Which of 15 crystals of space group Fm-3m has a mean nearest-neighbour distance of 1.8629 Å, within 0.0400 Å? The mean nearest-neighbour distance is calculated for one candidate at a time with PBEsol in GPAW 26.7.0.

For all candidates, the mean atomic mass is known in advance, as given in the following table.

| candidate | mean atomic mass (u) |
|---|---|
| Sr2ZrTiO6 | 41 |
| Cs2CrF6 | 48 |
| Cs2SnPbCl6 | 80 |
| TiSnH6 | 22 |
| NbAlPb2O6 | 63 |
| Ba2ZrTiO6 | 51 |
| Cs2GaTlCl6 | 75 |
| Ca2ZrTiO6 | 32 |
| Rb2SeBr6 | 81 |
| Rb2PtCl6 | 64 |
| K2GeF6 | 29 |
| Sr2MgWO6 | 48 |
| KGa3 | 62 |
| LaMg3 | 53 |
| La2TiCuS6 | 58 |

Earlier results for crystals of space group Fm-3m show that those with a higher mean atomic mass mostly have a larger mean nearest-neighbour distance. This tendency guides the choice among the candidates.

1. A first calculation for Cs2GaTlCl6 yields 2.7198 Å.
2. With the result above the target, we continue with Sr2ZrTiO6, whose mean atomic mass is lower at 41 u. It gives 2.1378 Å.
3. From the last two results, a linear estimate suggests a mean atomic mass of about 25 u. We therefore calculate TiSnH6, whose mean atomic mass of 22 u is the closest left, and obtain 1.8643 Å.

This crystal matches the target of 1.8629 Å within the tolerance and is the one that was looked for.